Runs with PBE in Quantum ESPRESSO were carried out on Ru5Si2Ge (P2/m) to find the biaxial strain in the (100) plane that gives a volume per atom of 13.437 Å³, within 0.009 Å³. Calculations can be carried out only at the following settings: -3, -2, -1 and 0 %.

A first run was made at −2 %, giving 13.271 Å³. Because stretching a crystal usually gives it more volume, a value that is too low indicates on which side the next setting should lie. The run is therefore made with 0 %. It gives 13.434 Å³. The tolerance is met, so the search is ended here.